**Search for the pressure that sets the density of CsPbI2Br (P4/mmm)**

For CsPbI2Br (P4/mmm), the pressure is sought at which the density equals 5.56 g/cm³ to within 0.04 g/cm³. Each run uses LDA in CP2K. Calculations are available only at 0, 1, 2 and 4 GPa.

The first run, at 4 GPa, gives 5.86 g/cm³.

So far the value is too high. The next setting, 2 GPa, is chosen on the side indicated by the fact that pressure raises the density, and it gives 5.54 g/cm³.

This run is within the tolerance, and the search concludes after two runs.

Interpolation between the runs places exactly 5.56 g/cm³ at about 2.12 GPa.